There are 13 films that contain germanium to choose from. We look for one with an electron affinity of 6.06 eV, within 0.10 eV. The electron affinity is calculated with PBE in GPAW 26.7.0, one candidate at a time.

The mean nearest-neighbour distance of each candidate was calculated earlier. The next table gives these values.

| candidate | crystal structure | film | mean nearest-neighbour distance (Å) |
|---|---|---|---|
| Sc2GeTe3Se(010) | Imm2 | 8.8 Å | 2.7224 |
| SiGePbC(11-20) | R3m | 3.9 Å | 2.0533 |
| Ge5S4O6(0001) | – | 10 Å, S at the surface | 1.8916 |
| GeO2(001) | P4_32_12 | 5.5 Å | 1.7316 |
| Ba6SiGeI4(010) | Fdd2 | 7.1 Å | 3.2886 |
| GeSe2(110) | I-42d | 12.8 Å | 2.3462 |
| Cs2GeF6(110) | Fm-3m | 6.5 Å | 2.1144 |
| CsGeBr2Cl(010) | Cm | 8.0 Å | 2.7007 |
| MgGeN2(11-20) | P3m1 | 8.1 Å | 1.8793 |
| Ge2BiSbTe5(010) | Cm | 6.2 Å | 2.7944 |
| Si2GeC(010) | Cm | 6.9 Å | 1.9888 |
| GeTe(10-10) | – | 7 Å, Te at the surface | 2.8029 |
| Ge5SnC2(11-20) | – | 7 Å, Sn at the surface | 2.1237 |

Among films that contain germanium, a larger mean nearest-neighbour distance mostly goes with a smaller electron affinity. This is known from earlier results. It guides the choice of candidates.

1. The first candidate is CsGeBr2Cl(010). Its electron affinity comes out as 2.98 eV.
2. This is too low. So we pick a crystal with a smaller mean nearest-neighbour distance: GeO2(001), with 1.7316 Å. It gives 6.11 eV.

The tolerance is met. We have found the crystal we were looking for.